Question: which of 13 films with (100) faces that contain tellurium has an electron affinity of 3.67 eV, within 0.05 eV? The electron affinity is calculated with HSE06 in the unnamed code, one candidate at a time.

Band gap for each candidate, from earlier calculations:

| candidate | crystal structure | film | band gap (eV) |
|---|---|---|---|
| Al2CuAgTe4(100) | I-42m | 9.1 Å | 1.42 |
| Cd4HgTe4Se(100) | Imm2 | 4.5 Å | 2.55 |
| Ag2GeTeS2(100) | Imm2 | 8.3 Å | 2.01 |
| MgZn2Hg2Te5(100) | I-4m2 | 4.5 Å | 2.24 |
| Zn4CdTe4Se(100) | Imm2 | 4.3 Å | 3.12 |
| ZnCd4Te4Se(100) | I-4m2 | 9.0 Å | 2.12 |
| MgAg2GeTe4(100) | I-42m | 6.3 Å | 2.18 |
| LaBiTeO2(100) | I4mm | 6.1 Å | 0.71 |
| Zn4BeTe2Se3(100) | Imm2 | 6.1 Å | 2.23 |
| GeSn4Te5(100) | I4 | 19.7 Å | 0.94 |
| Sn2Te5(100) | C2/m | 5.8 Å | 1.57 |
| TeO2(100) | P2_12_12_1 | 6.4 Å | 3.76 |
| Sr5TeSe4(100) | I4/m | 5.0 Å | 3.20 |

For films with (100) faces that contain tellurium, earlier results indicate that the electron affinity is mostly smaller where the band gap is larger. The search uses this to decide which candidate to try. Run 1 is Al2CuAgTe4(100). Its electron affinity comes out as 4.15 eV. That is too high. So the next candidate has a larger band gap: ZnCd4Te4Se(100), with 2.12 eV. It gives 3.67 eV. That matches 3.67 eV. Search done after two runs.